### Finding the biaxial strain in the (010) plane at which ZnBeTeSe (Pmm2) reaches a target minimum direct gap

To locate the biaxial strain in the (010) plane at which ZnBeTeSe (Pmm2) attains a minimum direct gap of 1.959 eV within 0.020 eV, we performed r2SCAN+D3(BJ) calculations in GPAW at several settings. Runs are available at -3, -2, -1 and 0 % and at no other setting.

At -3 %, the starting point of the search, the result is 1.482 eV. The extreme setting used in the first run produced a value that was too low, which leaves only one side of the range open. The run with -2 % follows and gives 1.677 eV. A linear estimate based on the two latest runs puts the target near -0.6 %. Running at -1 %, the nearest available setting, we obtain 1.836 eV. Fitting a straight line to the last two results suggests a setting of about -0.2 %. The run at 0 %, which is closest to this estimate, gives 1.958 eV. That is close enough to the target, so the search stops at this point, having taken four runs.